Search for the strain along [100] under uniaxial stress that gives NbRu3O8 (Cmmm) a target density

At which strain along [100] under uniaxial stress does NbRu3O8 (Cmmm) have a density of 6.59 g/cm³? A deviation of up to 0.01 g/cm³ is accepted. The search uses revPBE calculations run in SIESTA 5.4.2. No runs can be made at settings other than -4.5, -3, -1.5 and 0 %.

At 0 %, the first run gives 6.47 g/cm³. The last result was too low. It follows from physics that stretching a crystal usually lowers its density. The search accordingly proceeds to −1.5 %. The run gives 6.50 g/cm³. The last change helped but fell short. The next setting, −3 %, lies further in the same direction. It gives 6.54 g/cm³. A linear estimate from the last two runs gives about −4.9 %. The closest setting available is −4.5 %. The run there gives 6.59 g/cm³. The target of 6.59 g/cm³ is met within the tolerance. The search stops here.